This search aims to find the biaxial strain in the (110) plane at which AlSb (zinc blende) attains an in-plane stress of -3.2 GPa, to within 0.3 GPa, using PBE calculations in VASP. Only the settings -3, -1.5, +1.5 and +3 % were available for the calculations, and any answer must be drawn from them.

A first calculation at +1.5 % gives 1.5 GPa. The value so far was too high. Because more stretching needs more tensile stress, the next run used -1.5 %, which gave -1.6 GPa. A linear estimate from the last two runs points to about -3.0 %, so we run at -3 %, the closest available setting, and obtain -3.2 GPa. That is close enough to the target of -3.2 GPa, and the search is complete after three runs.